Using PET-OMAD-S in UPET, we search for the pressure that brings the mean nearest-neighbour distance of MgTiO3 (P4mm) to 1.856 Å, accepting any result within 0.001 Å. We can run the calculation at 0, 5, 10 and 15 GPa, but not at settings between these values.

A first run at 0 GPa yields 1.874 Å. Our current value was too high. Physics helps here: pressure usually brings the atoms closer together. That fixes the side of the next setting, 5 GPa, and the run there gave 1.867 Å. The last two runs define a straight line that crosses the target at about 12.9 GPa. At 15 GPa, the closest setting we can use, the result is 1.856 Å. That result falls inside the tolerance, and the search ends after three runs.

For reference, all of these runs are collected in the following table in the order they were carried out.

| pressure (GPa) | mean nearest-neighbour distance (Å) |
|---|---|
| 0 | 1.874 |
| 5 | 1.867 |
| 15 | 1.856 |